## Band gap among crystals of space group Pnma

Calculations with mBJ in VASP 6.6.1, done one candidate at a time, are used to find which of 13 crystals of space group Pnma has a band gap of 5.13 eV within 0.20 eV. The crystal structures had been relaxed with PBEsol before these calculations. The mean atomic mass of each candidate is already known:

```json
[
  {"candidate": "CsSeCN", "mean atomic mass (u)": 59},
  {"candidate": "HfPtSi", "mean atomic mass (u)": 134},
  {"candidate": "HfPdSi", "mean atomic mass (u)": 104},
  {"candidate": "Cs3LiGe4", "mean atomic mass (u)": 87},
  {"candidate": "Al2O3", "mean atomic mass (u)": 20},
  {"candidate": "CsCNO", "mean atomic mass (u)": 44},
  {"candidate": "MgGeO3", "mean atomic mass (u)": 29},
  {"candidate": "K2S", "mean atomic mass (u)": 37},
  {"candidate": "YCrO3", "mean atomic mass (u)": 38},
  {"candidate": "Li2S", "mean atomic mass (u)": 15},
  {"candidate": "Ca3PN", "mean atomic mass (u)": 33},
  {"candidate": "PbZrO3", "mean atomic mass (u)": 69},
  {"candidate": "K3LiGe4", "mean atomic mass (u)": 52}
]
```

Earlier results for crystals of space group Pnma show that those with a higher mean atomic mass mostly have a smaller band gap. This guides the choice among the candidates. The search opens with Ca3PN, whose band gap comes out as 1.98 eV. The value is below the target. A candidate with a lower mean atomic mass, Li2S at 15 u, gives 5.18 eV. This is the crystal the search was looking for, found after two runs.